### Screening crystals that contain lead for a target band gap

We look among 16 crystals that contain lead for one with a band gap of 0.450 eV, within 0.100 eV. The candidates are calculated one after the other with SCAN, using VASP. Before these calculations, the structures were relaxed with PBEsol. The mean atomic mass is already known for every candidate and is listed in the table below.

| candidate | mean atomic mass (u) |
|---|---|
| Ti2SnPb3O9 (Pmm2) | 65 |
| CaZr2PbO6 (Pmm2) | 53 |
| ZrTiPb2O6 (P4mm) | 65 |
| PbSe (rock salt) | 143 |
| Mg2Pb3SeS4 (R3m) | 88 |
| BaTi2PbO6 (P4mm) | 54 |
| Si3Pb3N8 (C2) | 58 |
| LiAlAuPb (F-43m) | 110 |
| Sr2ZrPbO6 (Amm2) | 57 |
| ZrTi2Pb3O9 (Pm) | 64 |
| GePb2C3 (C2/m) | 87 |
| LiLaPbP2 (Pmmm) | 83 |
| ZrSnPb2O6 (I4mm) | 72 |
| BaSrTiPbO6 (Cm) | 58 |
| Si3Ge4Pb (P-4m2) | 73 |
| GaPb2 (I4/mmm) | 161 |

Within crystals that contain lead, earlier calculations suggest that a higher mean atomic mass usually comes with a smaller band gap. That tendency guides which candidate is tried next.

For the first candidate, ZrTiPb2O6, the band gap comes out at 2.795 eV.

As the result lies above the target, the next choice is LiAlAuPb, with a higher mean atomic mass of 110 u. It gives 0.000 eV.

The result is below the target. We therefore move to a lower mean atomic mass and take Mg2Pb3SeS4 (88 u), which gives 0.515 eV.

The result fits the target, so this is the crystal in question. In all, three runs were made.